# Dependence of the mean nearest-neighbour distance of InAs (zinc blende) on thickness of a film with (110) faces

The aim is the thickness of a film with (110) faces giving InAs (zinc blende) a mean nearest-neighbour distance of 2.6256 Å, within 0.0010 Å, found by PBEsol calculations in VASP. The runs are restricted to 4.3, 8.6, 12.9 and 17.2 Å.

Run one, at 12.9 Å, gives 2.6228 Å. The result falls short of the target, and a single run fixes no direction, so a trial at 8.6 Å is made, giving 2.6204 Å. Reversing direction, the next run at 17.2 Å yields 2.6255 Å. This is within the tolerance of the target, and the search ends.